# Target band gap of Al2AsP (R3m) by varying the pressure

Using GPAW 26.7.0 and LDA, we sought the pressure at which the band gap of Al2AsP (R3m) comes to 1.243 eV, with a tolerance of 0.007 eV. The calculations are limited to 0, 1.5, 3 and 6 GPa.

The run at 6 GPa comes first and gives 1.099 eV. Since the first run was already at an end of the range and came out too low, all remaining settings lie on one side. 1.5 GPa is next and gives 1.201 eV. From a straight line through the last two runs, the estimate is -0.4 GPa. The run at 0 GPa, nearest to it, gives 1.238 eV. This lies close enough to the target of 1.243 eV, and the search is complete after three runs.